This search asks at which biaxial strain in its plane the film height of Bi3Sb3Te6SeS2 (single layer) reaches 7.50 Å, within 0.01 Å. PBE+D3(BJ) calculations in CP2K answer it. For this question, the data set offers runs at -1.6, -0.8, 0, +0.8 and +1.6 % and nowhere else.

The search begins at -1.6 %, which gives 7.55 Å. A value that is too high at the outermost setting leaves only one direction open. The search therefore tries 0 % next and obtains 7.43 Å. From a linear estimate through the last two points, the target lies near -0.93 %. We take -0.8 %, the nearest setting, and get 7.49 Å. That matches the target of 7.50 Å within the tolerance, and the search ends after three runs.